At which pressure does the lattice parameter a of BaTi2PbO6 (Fm-3m) come to 7.7073 Å, within 0.0100 Å? The question is addressed by calculations with PBEsol, carried out in Quantum ESPRESSO. Because the runs were restricted to 0, 4, 8, 12 and 16 GPa, intermediate settings are not considered here.

At 0 GPa, the initial calculation yields 7.8996 Å.
Given that pressure usually shortens the lattice parameters, and that the present value is too high, the setting 4 GPa follows. Its result is 7.8457 Å.
A linear estimate based on the last two results gives about 14.3 GPa. At 16 GPa, the nearest available setting, the value is 7.7090 Å.
In total three runs were needed, as this result falls within the tolerance.